Which pressure puts the volume per atom of TiTa5Ru6 (P2/m) where we want it

The question is at which pressure the volume per atom of TiTa5Ru6 (P2/m) reaches 14.58 Å³, within 0.03 Å³. I answered it with PET-OMAD-S calculations in UPET. You can't pick an arbitrary value here. Runs are possible only at 0, 3, 6 and 12 GPa.

I started at 0 GPa, which gives 15.24 Å³. The value so far is too high. Since pressure lowers the volume per atom, the next setting to try is 3 GPa, and that gives 15.07 Å³.

Fitting a straight line to the last two runs suggests 11.6 GPa. The closest setting on offer is 12 GPa, and the result is 14.59 Å³. The result is within the tolerance around the target, which ends the search after three runs.